Calculations with r2SCAN in VASP 6.6.1 are used to locate the thickness of a hydrogen-capped film with (111) faces at which the minimum direct gap of C (diamond) reaches 3.19 eV to within 0.01 eV. Runs are limited to 4.1, 6.2, 8.2 and 10.3 Å, and no intermediate settings are available.

A first calculation is made at 4.1 Å and gives 3.48 eV. A value that is too high at the outermost setting leaves only one direction for the search. The next run therefore used 6.2 Å, and the value obtained was 3.32 eV. Moving further in the same direction, to 8.2 Å, is the next step, since the last one was right but insufficient. It gives 3.24 eV. Since the last step moved toward the target but fell short, the next setting is 10.3 Å, further along. The result is 3.19 eV. This agrees with the target of 3.19 eV within the tolerance, and the search ends after four runs.